Among 12 crystals of three elements, I searched for one whose formation energy is −3.54 eV/atom to within 0.10 eV/atom. Each candidate was calculated separately with r2SCAN in VASP 6.6.1.

The mean nearest-neighbour distance of each candidate is known from earlier calculations and is listed below.

\begin{tabular}{lrr}
\hline
candidate & structure & mean nearest-neighbour distance (Å) \\
\hline
Ag3AsO4 & R3c & 1.915 \\
Ti2SiGe & Pmma & 2.601 \\
Hf5CN4 & R-3m & 2.256 \\
NbWSi4 & Amm2 & 2.590 \\
TiFe2Sn & Heusler & 2.596 \\
Mo2SiGe & Cmmm & 2.528 \\
ZrSiO4 & I4\_1/amd & 1.710 \\
Na2IN & P-6m2 & 2.541 \\
Nb2RuN3 & P-3m1 & 2.168 \\
YGaO3 & R3c & 2.007 \\
Hf2N2O & P2\_1/m & 2.057 \\
CdSnBi2 & I-42d & 2.912 \\
\hline
\end{tabular}

Earlier results for crystals of three elements show that those with a larger mean nearest-neighbour distance mostly have a higher formation energy. I use this to guide the choice. My first calculation was for TiFe2Sn. It gave −0.09 eV/atom. To bring the value down, I picked ZrSiO4, with a smaller mean nearest-neighbour distance (1.710 Å), and got −3.47 eV/atom. This crystal is the one I was looking for.